## A wanted lattice parameter c for Ba2ZrHfTe6 (P-3m1): finding the right pressure

The task is to find the pressure at which Ba2ZrHfTe6 (P-3m1) has a lattice parameter c of 6.56 Å, within 0.01 Å. For this, calculations are made with PBE in VASP. Calculations can be run only at the following settings: 0, 1, 2 and 3 GPa.

The search is started at 0 GPa, where 6.64 Å is obtained. So far the result is too high. It is known that pressure usually shortens the lattice parameters. Accordingly, 1 GPa is tried next, and 6.56 Å is obtained. The difference from the target, 6.56 Å, is now within the tolerance, so the search can be ended.